Runs with BLYP+D3 in SIESTA are used to locate the share of Sn replaced by Pb at which the lattice parameter a of CsSnI3 (cubic perovskite) equals 8.858 Å, within 0.005 Å. The calculations can be done at 0, 33.3, 66.7 and 100 % and at no other settings.

First run at 66.7 %: 8.927 Å. Above target. To find the direction, a second run at 33.3 %: 8.891 Å. Straight-line estimate: 3 %. Next run at the nearest available setting, 0 %. Result 8.858 Å. The target was 8.858 Å, and this result is within tolerance. Done.